Which pressure gives NbO (Pm-3m) a lattice parameter a of 4.1851 Å, allowing 0.0020 Å? The answer comes from calculations with PET-OMAD-S, run in UPET 0.3.1. Runs can only be done at 0, 1.5, 3 and 6 GPa. Nothing in between is available.

The search begins at 0 GPa, with a result of 4.1932 Å. The value so far is too high. Since pressure usually shortens the lattice parameters, the next run moves to 3 GPa, which gives 4.1758 Å. A straight line through the last two runs reaches the target at about 1.4 GPa. The nearest available setting is 1.5 GPa, which gives 4.1844 Å. The target of 4.1851 Å is met within the tolerance, and the search finishes after three runs.